This search looks for the biaxial strain in the (0001) plane that brings the minimum direct gap of Zn3Cd5Se7S (R3m) to 0.51 eV. A deviation of up to 0.01 eV is accepted. All runs use vdW-DF-cx in SIESTA. All calculations start from structures that PBEsol had already relaxed. The set of possible settings was limited to -3.6, -2.4, -1.2 and 0 %.

At 0 %, the calculation yields 0.76 eV.

Since the first setting lies at one end of the range, a result that is too high leaves only one side open. The search moves to -1.2 %. This run gives 0.71 eV.

Moving further in the same direction, we run at -3.6 %. It returns 0.51 eV.

The tolerance is met, and the search stops after three runs.